**Search over pressure for a target mean nearest-neighbour distance in AgAu4Pd (P-6m2)**

At which pressure does the mean nearest-neighbour distance of AgAu4Pd (P-6m2) come to 2.6312 Å, within 0.0030 Å? Calculations with EAM in LAMMPS 22 Jul 2025 give the answer. Results can be looked up for the settings 0, 3, 6, 9 and 12 GPa, but not for any intermediate setting.

The first run, at 0 GPa, gives 2.6803 Å. Given that the value is too high and that pressure usually brings the atoms closer together, the appropriate next setting is 6 GPa. It yields 2.6502 Å. A linear estimate from the last two runs puts the target near 9.8 GPa. We use the closest available setting, 9 GPa, and get 2.6361 Å. Right direction, not far enough. The next run is at 12 GPa, which gives 2.6228 Å. The search ends without a match. Between 9 GPa and 12 GPa the result crosses 2.6312 Å, yet both miss the tolerance. 9 GPa comes closest, giving 2.6361 Å. By linear interpolation, the target would be reached near 10.1 GPa.